From a set of 9 crystals that contain germanium, a crystal with a mean nearest-neighbour distance of 2.4295 Å, within 0.0090 Å, is to be found. For this, PW91 calculations in VASP are carried out on one candidate after another.

The candidates are listed below together with their mean atomic mass, which is known in advance.

| candidate | structure | mean atomic mass (u) |
|---|---|---|
| Si3Ge5 | P3m1 | 55.9 |
| CsGeI2Br | Pmmm | 107.8 |
| TaGe2 | P6_222 | 108.7 |
| TaGe | Cmmm | 126.8 |
| SiGeSn2 | P-4m2 | 84.5 |
| Si3Ge4Pb | P-4m2 | 72.7 |
| Si2GeSn | Pmm2 | 61.9 |
| Ge2Sn3C | P3m1 | 85.6 |
| VW2Si5Ge | I4mm | 70.2 |

The choice of the next candidate is guided by earlier results for crystals that contain germanium, in which a higher mean atomic mass is mostly accompanied by a larger mean nearest-neighbour distance.

The first calculation concerns TaGe. Its mean nearest-neighbour distance comes out at 2.6238 Å. Since the value exceeds the target, the next candidate should have a lower mean atomic mass. The calculation for CsGeI2Br, whose mean atomic mass is 107.8 u, gives 3.1488 Å. The result for CsGeI2Br departs from the expected trend and lies further from the target. This indicates that the mean atomic mass alone does not govern the outcome. The search proceeds nonetheless. Because the result lies above the target, the choice falls on a crystal with a lower mean atomic mass, namely Si3Ge5 (55.9 u). The calculated value is 2.4240 Å. This crystal is therefore the one sought, and the search ends here.